Tuning the lattice parameter a of LiInO (P4/mmm) by pressure

At which pressure does the lattice parameter a of LiInO (P4/mmm) reach 2.85 Å, within 0.01 Å? We answered this with calculations using LDA in SIESTA. Calculations are available only at 0, 2.5, 5, 7.5 and 10 GPa, so the answer is limited to these settings.

Starting at 0 GPa, we obtain 2.94 Å. Given that pressure usually shortens the lattice parameters, a value that is too high points toward 5 GPa, and the run there gave 2.87 Å. A straight line through the last two runs reaches the target at about 6.4 GPa. The nearest available setting is 7.5 GPa, which gives 2.85 Å. This is within the tolerance, which ends the search after three runs.